The task is to find the strain along [1-100] under uniaxial stress at which SiC (wurtzite) has a density of 3.166 g/cm³. A deviation of 0.005 g/cm³ is allowed. Each run uses PET-MAD-S 1.6 in UPET. Settings in between cannot be run. The allowed settings are -1.2, 0, +1.2 and +2.4 %.

The first setting tried is 0 %. It yields 3.210 g/cm³. The result so far is too high. We know that stretching a crystal usually lowers its density. So the next run uses +2.4 %. It gives 3.156 g/cm³. The runs at 0 % and +2.4 % bracket the target. We try +1.2 %, which lies between them. The result is 3.183 g/cm³. The target, 3.166 g/cm³, falls between the results for +1.2 % and +2.4 %. No setting lies between these two. Neither result is close enough. The best available is +2.4 %, which gives 3.156 g/cm³. Linear interpolation puts the target at about +2.0 %.